This protocol describes a search through 11 crystals of four elements for a transverse speed of sound of 3.29 km/s, within 0.08 km/s. The candidates are calculated one by one with MACE at the MACE-MPA-0 level. For every candidate, the mean atomic mass is known beforehand. It is given in the following table.

<table>
<tr><th>candidate</th><th>mean atomic mass (u)</th></tr>
<tr><td>Co2NiCu3Ir2 (P2)</td><td>93.95</td></tr>
<tr><td>ScAlGa2O6 (P-6m2)</td><td>30.74</td></tr>
<tr><td>Y2InCu3O6 (C2/m)</td><td>48.27</td></tr>
<tr><td>Ti2Nb2CN (Pm)</td><td>51.26</td></tr>
<tr><td>BaCaTi2O6 (Fm-3m)</td><td>36.91</td></tr>
<tr><td>ZrHf3C3N (Pmmm)</td><td>84.59</td></tr>
<tr><td>CoNiPtSi6 (I4mm)</td><td>53.47</td></tr>
<tr><td>TiTa2NbN4 (P2/m)</td><td>69.84</td></tr>
<tr><td>GeSnPbC (P3m1)</td><td>102.64</td></tr>
<tr><td>AlGaIn3As5 (R3m)</td><td>81.58</td></tr>
<tr><td>Hf2SiSnO8 (P-1)</td><td>52.65</td></tr>
</table>

Among crystals of four elements, a higher mean atomic mass mostly goes with a lower transverse speed of sound, as earlier results show. We use this to choose which candidate to calculate. We start with GeSnPbC and obtain a transverse speed of sound of 1.32 km/s. That is too low, so a crystal with a lower mean atomic mass is next: CoNiPtSi6, with a mean atomic mass of 53.47 u. It gives 2.43 km/s. We are below the target and go to a lower mean atomic mass: the calculation for ScAlGa2O6, with a mean atomic mass of 30.74 u, yields 3.48 km/s. The last two results, on a straight line, point to a mean atomic mass of roughly 34.85 u. Among those left, BaCaTi2O6 is closest (36.91 u). Result: 4.65 km/s. The result for BaCaTi2O6 moved away from the target, against the rule of thumb. So the mean atomic mass is not all that counts. We continue the search. We are above the target and go to a higher mean atomic mass: the calculation for Hf2SiSnO8, with a mean atomic mass of 52.65 u, yields 3.34 km/s. The search is complete: this is the crystal we were after, found after five runs.